The aim is a crystal with a band gap of 0.7 eV, within 0.1 eV, chosen from 10 crystals that contain magnesium. Candidates are calculated one by one with PBEsol in VASP.

Here is the formation energy of each candidate, as found in earlier calculations.

\begin{tabular}{lr}
\hline
candidate & formation energy (eV/atom) \\
\hline
Mg3Co5O8 (P3m1) & -1.388 \\
Mg4CdPdAs4 (Pm) & -0.419 \\
MgSnB2O6 (R-3) & -2.400 \\
Mg2AgAu (Heusler) & -0.447 \\
BaMgAl3 (I-4m2) & -0.201 \\
Mg2Cd6Te3Se4S (Cm) & -0.615 \\
Rb2Mg2I3Br3 (P-6m2) & -1.572 \\
LiMgHBr2 (P2/m) & -1.109 \\
MgZn6CdO8 (Cm) & -1.571 \\
Mg3ZnSe2S2 (Pm) & -1.154 \\
\hline
\end{tabular}

Earlier results tell me that, for crystals that contain magnesium, the band gap mostly goes down when the formation energy goes up. This guides which candidate I try next.

The first candidate is MgSnB2O6. It gives 3.8 eV. Since the value lies above the target, I choose a crystal with a higher formation energy. This is LiMgHBr2 (-1.109 eV/atom), which gives 3.6 eV. That is too high, so I turn to a crystal with a higher formation energy: BaMgAl3, at -0.201 eV/atom. It gives 0.0 eV. A linear estimate from the last two runs gives a formation energy of about -0.378 eV/atom. The closest candidate still available is Mg4CdPdAs4, at -0.419 eV/atom, and it comes out at 0.0 eV. Since the value lies below the target, I choose a crystal with a lower formation energy. This is Mg2Cd6Te3Se4S (-0.615 eV/atom), which gives 0.7 eV. That meets the target 0.7 eV within the tolerance, so the search ends with this crystal.